The exercise asked which of 8 crystals of the CsCl type had a maximum zone-centre phonon frequency without LO shift of 105 cm⁻¹, within 5 cm⁻¹. The maximum zone-centre phonon frequency without LO shift was calculated with vdW-DF-C09 in SIESTA, one candidate at a time.

From earlier calculations, the volume per atom was available for all candidates, as shown here.

```
candidate  volume per atom (Å³)
WMo                       15.65
AgSn                      21.62
RuSi                      12.49
InAg                      20.37
CoPt                      13.26
LiAg                      14.96
MgAg                      17.77
AgPb                      23.12
```

Earlier data on crystals of the CsCl type showed a larger volume per atom mostly paired with a lower maximum zone-centre phonon frequency without LO shift. The next candidate was chosen with this in mind. Starting with WMo, we found a maximum zone-centre phonon frequency without LO shift of 191 cm⁻¹. The last value exceeded the target, so InAg, with its larger volume per atom of 20.37 Å³, was calculated next, giving 115 cm⁻¹. From the last two results, a linear estimate gave a volume per atom of about 20.99 Å³. Of those not yet calculated, AgSn was nearest at 21.62 Å³. It gave 106 cm⁻¹. This crystal fell within the tolerance, so the search was complete after three runs.